### Target volume per atom of ScNiSb (half-Heusler): determination of the share of Ni replaced by Pd

The share of Ni replaced by Pd is sought at which ScNiSb (half-Heusler) has a volume per atom of 20.754 Å³ within 0.100 Å³. Each run is a PET-OMAD-S calculation in UPET. Settings other than 0, 25, 50, 75 and 100 % are not available.

First run: 50 %, with 19.579 Å³. Too low. One run gives no direction, so a second is made at 0 %: 18.324 Å³.

A linear estimate from the last two runs puts the target near 97 %. The closest setting available is 100 %, which gives 20.762 Å³. The result is within the tolerance, so the search stops here, after three runs.